**The pressure that brings Rb2O (antifluorite) to a chosen band gap**

The goal is to find the pressure at which the band gap of Rb2O (antifluorite) comes to 1.437 eV, give or take 0.010 eV. The tool for this is LDA, run in Elk. These calculations start from structures relaxed with HSE06. The calculations could be run only at 0, 0.5, 1, 1.5 and 2 GPa.

The search begins at 0 GPa, which gives 1.249 eV.

Starting at one end of the range gave a value below the target. The search can now only go in one direction. It continues with 1 GPa. The result there is 1.350 eV.

Following a straight line through the last two points leads to about 1.86 GPa. The nearest setting on offer is 2 GPa, and it yields 1.442 eV.

This result is close enough to the target of 1.437 eV. The search is over after three runs.